Tuning the volume per atom of AlBP2 (R3m) by strain along [11-20] under uniaxial stress

Target: volume per atom of AlBP2 (R3m) equal to 16.05 Å³ ± 0.02 Å³, varying the strain along [11-20] under uniaxial stress. Method: PET-OMat-S, run in UPET. The set of permitted settings is restricted to -2, -1, 0, +1 and +2 %.

Starting at 0 %, the result is 16.16 Å³.

Present result: too high. Relevant relation: stretching a crystal usually gives it more volume. Next setting: -1 %. Result at -1 %: 16.06 Å³. With this result the target of 16.05 Å³ is reached within the tolerance, and the search stops.